Finding the strain along [001] under uniaxial stress that gives TeO2 (P4_12_12) a chosen density

We want to find the strain along [001] under uniaxial stress at which TeO2 (P4_12_12) has a density of 5.91 g/cm³, to within 0.01 g/cm³. The calculations are done with HSE06 in VASP. Keep in mind that calculations are possible at -2, -1, 0, +1 and +2 % and at no other settings.

Run 1 is made at +1 %. Result: 5.79 g/cm³.

Known from physics: stretching a crystal usually lowers its density. With the current value too low, the search moves to 0 % and obtains 5.84 g/cm³.

Drawing a straight line through the last two results, we expect the target near -1.4 %. The closest setting we can use is -1 %. It gives 5.87 g/cm³.

A straight line through the two latest points gives about -2.3 %. We run the nearest available setting, -2 %, and get 5.91 g/cm³.

That is close enough to the target, and no further run is needed.